We look for the biaxial strain in the (001) plane at which the volume per atom of LaAlO3 (cubic perovskite) reaches 11.159 Å³, within 0.020 Å³, and answer this with PBE calculations in SIESTA 5.4.2. We restrict the search to 0, +0.8, +1.6 and +2.4 %, since the setup allows runs at these settings only.

We start at +0.8 % and get 11.279 Å³. The last run leaves the value too high. It is known that stretching a crystal usually gives it more volume. Accordingly, the next run takes 0 %, giving 11.165 Å³. The value is close enough to 11.159 Å³, so no further runs follow.